We look for the thickness of a hydrogen-capped film with (110) faces at which the electron affinity of SiC (zinc blende) reaches 2.73 eV, within 0.03 eV, and answer this with PBE calculations in Quantum ESPRESSO 7.5. All structures have already been relaxed with PBEsol, and we use them as they are. At present the workflow accepts just the settings 6.2, 9.2, 12.3 and 15.4 Å.

Our first run uses 12.3 Å and returns 3.27 eV. Too high so far. To learn which way to go, we add a run at 9.2 Å, which gives 3.08 eV.

The change goes the right way but does not reach the target yet. A run further on, at 6.2 Å, gives 2.72 eV. This is within the tolerance, so the search ends.